Searching crystals that contain oxygen for a wanted band gap

The goal is to find, among 10 crystals that contain oxygen, one with a band gap of 1.70 eV to within 0.20 eV. We compute the band gap candidate by candidate, using r2SCAN+D3(BJ) in GPAW. For the structures, we used ones already relaxed with PBEsol, a separate method from the one used here. Here is the mean atomic mass of each candidate, which is already known:

| candidate | mean atomic mass (u) |
|---|---|
| LiAlO2 (R-3m) | 16.48 |
| Ga2O3 (R-3c) | 37.49 |
| SnO2 (rutile) | 50.24 |
| GeO2 (P3_221) | 34.88 |
| Ba4SO3 (Pm-3m) | 78.67 |
| SiO2 (rutile) | 20.03 |
| LaAs3O8 (Cm) | 40.97 |
| Na2CO3 (C2/m) | 17.66 |
| Ge2N2O (Cmc2_1) | 37.85 |
| Ca4SO3 (Pm-3m) | 30.05 |

Because earlier results for crystals that contain oxygen show a higher mean atomic mass mostly paired with a smaller band gap, the mean atomic mass guides which candidate to try.

Starting with Ge2N2O, we get a band gap of 3.37 eV.

The result exceeds the target, and the search turns to a higher mean atomic mass. The choice is SnO2, at 50.24 u, which yields 1.70 eV.

That matches 1.70 eV, so the search ends here after two runs.